At which strain along [11-20] under uniaxial stress does the uniaxial stress of SiGe (P-6m2) reach 1.4 GPa, within 0.3 GPa? Calculations with Tersoff in LAMMPS 22 Jul 2025 answer this. Calculations can be done at -2, -1, +1 and +2 % and at no other setting.

A first calculation at -2 % yields -2.9 GPa. It is known that more stretching needs more tensile stress. With the current value too low, the search continues at -1 %, which yields -1.5 GPa. A linear estimate from the last two runs puts the target at about +1.1 %. The nearest available setting, +1 %, gives 1.5 GPa. With this value the target of 1.4 GPa is met, and no further run is needed.